The aim is to find the biaxial strain in the (010) plane at which BaTiO3 (Amm2) has a band gap of 3.711 eV, within 0.005 eV. Method: G0W0@PBE in VASP 6.6.1. Before these calculations, each structure was relaxed with PBEsol. The search is limited to -1, 0, +1 and +2 %, as runs at other settings are not possible.

Starting at -1 % gives 3.694 eV. Starting at the extreme setting left a value that is too low. Every remaining setting lies on one side. The next run uses +1 % and gives 3.763 eV. With the target between -1 % and +1 %, 0 % is tried next. It gives 3.721 eV. No setting meets the target. -1 % and 0 % are neighbours, and the target lies between their results, but neither is within the tolerance. The closest is 0 %, with 3.721 eV. A straight line between the two results reaches 3.711 eV at about -0.4 %.